## Screening crystals that contain zirconium for a chosen density

The target is a density of 8.77 g/cm³, within 0.20 g/cm³. The candidates are 10 crystals that contain zirconium. Each is calculated in turn with PBE in VASP 6.6.1. We already know the mean atomic mass of every candidate. The table lists these values.

```
candidate    structure  mean atomic mass (u)
K2ZrZnS4         F-43m                  45.4
ZrTa4WC6          P3m1                  89.2
ZrHfSiGeO8       I-4m2                  41.5
SrZrFe2O6          R32                  38.7
ZrTi2NbSi8          Pm                  42.0
ZrHfPb2O6         Pmm2                  78.0
Zr4BiSb3O14       R-3m                  52.9
ZrPtRuSi2        I-4m2                  88.7
Zr2HfTiO8         Pmm2                  44.7
CaZrPd6Si4      P6/mmm                  73.5
```

The choice rests on earlier results for crystals that contain zirconium. There, a higher mean atomic mass mostly comes with a higher density.

The search begins with Zr4BiSb3O14. It gives 6.30 g/cm³.

The value falls short of the target. We pick a higher mean atomic mass. CaZrPd6Si4 has 73.5 u and yields 7.28 g/cm³.

Too low. The next candidate needs a higher mean atomic mass. We take ZrPtRuSi2, at 88.7 u. The result is 9.33 g/cm³.

This is too high. So a crystal with a lower mean atomic mass comes next. That is ZrHfPb2O6, with a mean atomic mass of 78.0 u. It gives 8.79 g/cm³.

The result meets 8.77 g/cm³. So this crystal is the answer.